Selection of a crystal from crystals that contain zirconium by its formation energy

For 9 crystals that contain zirconium, the aim is to find one with a formation energy of -0.653 eV/atom (tolerance 0.050 eV/atom). The formation energy was obtained one candidate at a time, using r2SCAN+D3(BJ) in the unnamed plane-wave code.

Earlier calculations provide mean nearest-neighbour distance for all candidates, as summarised below.

```
candidate     structure  mean nearest-neighbour distance (Å)
Zr3HfSe8          P-4m2                               2.6659
ZrHfSe2S2          P3m1                               2.5936
ZrHf3Te4Se3S         Cm                               2.7062
ZrHfSi2O8            Pm                               1.7296
Zr3TiSe4S4           Cm                               2.5518
Zr3TiAl3Ga           Pm                               2.8668
ZrHf3Se12            Cm                               2.5309
ZrS2             P2_1/c                               2.5431
Zr3Si            P4_2/n                               2.7547
```

For crystals that contain zirconium, earlier results show that a larger mean nearest-neighbour distance mostly goes with a higher formation energy. This was used to guide the choice.

1. Starting with ZrHfSi2O8, a value of -3.250 eV/atom is found.
2. This is too low, so a crystal with a larger mean nearest-neighbour distance is taken next: Zr3Si, with a mean nearest-neighbour distance of 2.7547 Å. It gives -0.629 eV/atom.

This is therefore the crystal that was being looked for, with the target of -0.653 eV/atom met within tolerance.